This section looks for the strain along [100] under uniaxial stress that brings the volume per atom of SiGeO4 (P2_1/c) to 8.884 Å³ within 0.004 Å³. Each run is a PBE calculation in VASP 6.6.1. Runs can only be done at the following settings: -1, -0.5, 0, +0.5 and +1 %.

We start at 0 % and get 8.864 Å³.

It helps to remember that stretching a crystal usually gives it more volume. Our value is too low, so +1 % is the next setting on the right side, and it gives 8.907 Å³.

Fitting a straight line to the last two points gives about +0.47 %. The closest setting we can use is +0.5 %, with a result of 8.886 Å³.

This value is close enough to the target, and we stop after three runs.